For HfS2 (CdI2 type), we look for the number of layers at which the band gap comes to 1.08 eV within 0.01 eV. All runs use PBE+D3(BJ) and are done in VASP. Runs can be done at 1, 2, 3 and 4 layers, but not at any setting in between or beyond.

The search begins at 3 layers, with a result of 1.10 eV. The value is above the target, but one run alone cannot tell us which way to move. A second run at 2 layers gives 1.13 eV. That moved away from the target, so we turn around and try 4 layers, which gives 1.08 eV. This lies within the tolerance, and we stop here after three runs.